For ScInN2 (P3m1), the biaxial strain in the (0001) plane is sought at which the band gap equals 1.61 eV to within 0.05 eV. The calculations use HSE06 in VASP. Structural relaxation had been carried out earlier with PBEsol, not with the method of these calculations. Runs may be made at 0, +1.2, +2.4 and +3.6 %. No other settings are possible.

At 0 %, the first calculation yields 2.53 eV. Since the first run was made at an extreme setting and returned a value that was too high, the search can continue in one direction only. The next run used +1.2 % and gave 2.48 eV. Going further in the same direction, to +3.6 %, gives 1.58 eV. Since this is within the tolerance, the search is closed, having taken three runs in total. An interpolation between the runs places the exact target of 1.61 eV at about +3.52 %.

The runs described above are tabulated here in chronological order.

| strain (%) | band gap (eV) |
|---|---|
| 0 | 2.53 |
| 1.2 | 2.48 |
| 3.6 | 1.58 |